**Band gap search among crystals of three elements**

Goal: a band gap of 5.0 eV, within 0.2 eV, among 9 crystals of three elements. Method HSEsol, program VASP, one crystal per run. Structures relaxed beforehand with r2SCAN. Candidates with their known mean atomic mass:

| candidate | structure | mean atomic mass (u) |
|---|---|---|
| Zn5Cd3S8 | P3m1 | 57.54 |
| MgCd5As4 | P-42m | 88.60 |
| ZnSiN2 | P3m1 | 30.37 |
| Cu3AsS4 | P-43m | 49.23 |
| LiNbO3 | C2/c | 29.57 |
| NaBeAs | P6_3/mmc | 35.64 |
| Al5BN6 | P3m1 | 19.15 |
| La3VO6 | P-62m | 56.37 |
| In2SbAs | R3m | 106.58 |

Among crystals of three elements, those with a higher mean atomic mass have mostly had a smaller band gap in earlier results, so the search uses mean atomic mass as a guide.

Began with NaBeAs, which gives 2.0 eV. This is too low, so the next candidate has a lower mean atomic mass: Al5BN6, with 19.15 u. It gives 5.5 eV. From the last two results, linearly, target at mean atomic mass ≈ 21.51 u. LiNbO3 comes closest with 29.57 u and gives 5.0 eV. Accepted as the crystal looked for. Total: three runs.